# Crystals that contain antimony screened for a given longitudinal speed of sound

This search went through 15 crystals that contain antimony to find one with a longitudinal speed of sound of 4.33 km/s, within 0.09 km/s, with the longitudinal speed of sound obtained for each candidate in turn from PET-MAD-S 1.6 calculations in UPET 0.3.1. The mean atomic mass of each candidate was already known and is listed below.

```
candidate     structure  mean atomic mass (u)
GaInTlSb3          Imm2                125.70
Al2Ga2SbAs3         R3m                 67.49
InBSbP              R3m                 69.59
AlIn5SbAs3PN         P1                 82.72
In4SbAsP2            Cm                 89.74
Al2Ga2InSb5         R3m                 91.70
Ca2Sb            I4/mmm                 67.31
Al4SbAs2P            Pm                 51.31
Al3Ga4InSb8         R3m                 90.55
InSi2SbO8         I-4m2                 35.06
Ga3InSb2P2          R3m                 78.68
Ga2InSbAs2         Imm2                 87.64
CdSb4            P2_1/c                119.89
Al4Bi2SbP         I-42m                 84.83
Ga4Sb2AsP          P3m1                 78.54
```

For crystals that contain antimony, earlier results had shown that the mean atomic mass and the longitudinal speed of sound mostly moved in opposite directions, with a higher mean atomic mass giving a lower longitudinal speed of sound. We relied on this when choosing.

We started with CdSb4, which gave 2.80 km/s.

The result was below the target, and we moved to a lower mean atomic mass with In4SbAsP2 (89.74 u), which gave 4.13 km/s.

The last two results, joined by a straight line, suggested a mean atomic mass of about 85.21 u. The next run was therefore for Al4Bi2SbP, at 84.83 u, and gave 4.33 km/s.

This was the crystal in question, found after three runs.